Calculations with rVV10 in the unnamed plane-wave code determine the pressure that brings the lattice parameter b of H2C6S2I2O (P-1) to 7.515 Å within 0.040 Å. Only the settings 0, 2, 4 and 8 GPa are available for runs.

The first run, at 8 GPa, gives 6.716 Å.

The result is too low, and pressure usually shortens the lattice parameters. The search therefore continues with 4 GPa, giving 6.972 Å.

Moving further the same way, to 0 GPa, gives 7.492 Å.

The search is complete after three runs, as this result lies within tolerance.